### Finding the biaxial strain in the (001) plane that sets the volume per atom of FeN (zinc blende)

Here the biaxial strain in the (001) plane is varied until the volume per atom of FeN (zinc blende) lies within 0.01 Å³ of 9.24 Å³. Every run uses r2SCAN and the program VASP 6.6.1. Runs are available at -2.4, -1.2, 0, +1.2 and +2.4 % only, so the answer must be sought among these settings.

The opening run is made at 0 %, and it returns 9.32 Å³. As the current value is too high and stretching a crystal usually gives it more volume, the search moves to -1.2 %. This gives 9.24 Å³. This is within the tolerance, so the search stops here.